This search asks which biaxial strain in the (100) plane gives TiSi2O6 (C222) a minimum direct gap of 4.66 eV, with a tolerance of 0.02 eV. The answer comes from a series of calculations with RPBE+U in VASP 6.6.1. For these calculations we started from crystal structures that had been relaxed with PBEsol. Only -2.25, -1.5, -0.75 and 0 % are available as settings for the runs, and any answer must be chosen from among them.

At 0 %, the starting point of the search, the result is 4.63 eV. Since the first run sat at the edge of the available settings and its value was too low, all remaining candidates lie on one side. Of these, -1.5 % comes next, and it gives 4.75 eV. The target now lies between the results at -1.5 % and 0 %, so the next run is at -0.75 %, which lies between them. It gives 4.71 eV. Here the search ends without a match. The settings -0.75 % and 0 % sit next to each other, and the target 4.66 eV falls between their results, but both miss it by more than the tolerance allows. The nearest is 0 %, which gives 4.63 eV, and drawing a straight line between the two results suggests the target would be met at about -0.28 %.